## Finding the pressure that gives ReWSe2S2 (P-6m2) the wanted lattice parameter c

We look for the pressure that gives ReWSe2S2 (P-6m2) a lattice parameter c of 11.7973 Å, within 0.0300 Å. Each run is a PBE+D3(BJ) calculation in VASP. Only the settings 0, 2, 4 and 6 GPa can be used for the runs.

Run 1 is at 2 GPa. We get 11.9364 Å. So far the result is too high. We use a known fact here: pressure usually shortens the lattice parameters. This points to 6 GPa, which gives 11.6705 Å. A straight line through the last two runs reaches the target at about 4.1 GPa. The nearest available setting is 4 GPa. It gives 11.7787 Å. This lies within the tolerance. The search took three runs.